**Which share of Pb replaced by Cd brings PbSe (rock salt) to the target longitudinal speed of sound?**

This part looks for the share of Pb replaced by Cd that gives PbSe (rock salt) a longitudinal speed of sound of 3.314 km/s, within 0.020 km/s. All runs use optB88-vdW in CP2K 2026.2. We can only run the calculation at 0, 25, 50, 75 and 100 %.

To begin with, we calculate at 75 % and get 3.630 km/s. The value is too high. With a single run we cannot yet tell the direction, so the next run is at 100 %, which gives 3.904 km/s. The linear estimate from the last two runs is about 46 %. The nearest setting we can use is 50 %, and it gives 3.407 km/s. The last step went the right way but not far enough, so we go further, to 0 %. That gives 3.257 km/s. Following a straight line through the last two runs, the target falls at about 19 %. So the next run is at 25 %, the nearest available setting, giving 3.301 km/s. This is close enough to the target of 3.314 km/s, and the search ends after five runs.